The task is to find, among 9 crystals that contain palladium, a crystal whose Fermi velocity is 3.69 ×10⁵ m/s, within 0.20 ×10⁵ m/s. Each candidate is calculated in turn with SCAN as implemented in VASP 6.6.1. The geometries were taken from a preceding relaxation with PBEsol.

Each candidate's mean atomic mass is available beforehand and is shown below.

| candidate | structure | mean atomic mass (u) |
|---|---|---|
| TiZnPd2 | P4/mmm | 81.5 |
| Ni3Pd | R-3m | 70.6 |
| FePd3 | Pmmm | 93.8 |
| Au3Pd | Cu3Au type | 174.3 |
| PdSe | zinc blende | 92.7 |
| LaPd2Si | R-3m | 95.0 |
| TiInAgPd | F-43m | 94.2 |
| Co3Pd | P4/mmm | 70.8 |
| PdSe | rock salt | 92.7 |

For crystals that contain palladium, earlier results indicate that the Fermi velocity is mostly higher when the mean atomic mass is higher. The search makes use of this.

The search begins with PdSe (zinc blende). Its Fermi velocity is 6.68 ×10⁵ m/s.

The result lies above the target. Moving to a lower mean atomic mass, we calculate Ni3Pd (mean atomic mass 70.6 u) and find 3.31 ×10⁵ m/s.

A straight line through the last two results puts the target at a mean atomic mass of about 73.1 u. Of the crystals left, Co3Pd comes nearest, with 70.8 u, and gives 4.67 ×10⁵ m/s.

For the wanted crystal, the guiding rule and the computed results point to a mean atomic mass in the range from 70.6 u to 70.8 u. None of the candidates not yet tried lies within that range, and so the search stops after the three runs. The nearest value we obtained was 3.31 ×10⁵ m/s, for Ni3Pd.